Which of the crystals that contain tantalum has the wanted density

Which of 12 crystals that contain tantalum has a density of 9.9 g/cm³, within 0.4 g/cm³? The density is calculated for one candidate at a time, with PBE in VASP. Candidates and their known mean atomic mass:

| candidate | structure | mean atomic mass (u) |
|---|---|---|
| Ta2Al5 | P2/m | 71.0 |
| TaSi2 | P4/mmm | 79.0 |
| ZrTa3N4 | Pmmm | 86.3 |
| TaH | R-3m | 91.0 |
| TiTa3Ge8 | C222 | 97.6 |
| Ta2NbN3 | P-62m | 82.8 |
| Ta3H8 | Pm-3m | 50.1 |
| TaN2 | I4/mcm | 69.7 |
| Ta2SiOF2 | P4/mmm | 74.0 |
| LiTaO2 | R-3m | 55.0 |
| Ta2Au | cubic Laves | 186.3 |
| TaW6Ge | P4mm | 169.6 |

Known trend for crystals that contain tantalum: mean atomic mass and density mostly rise together. The choice of candidates follows this.

1. First: TaW6Ge. Result: 17.4 g/cm³.
2. The result is above the target. TaSi2 has a lower mean atomic mass (79.0 u) and is tried next. It gives 7.2 g/cm³.
3. A straight line through the last two results puts the target at a mean atomic mass of about 103.0 u. TiTa3Ge8 comes nearest among those left, at 97.6 u. It gives 9.9 g/cm³.

This is the crystal the search was for. The search ends.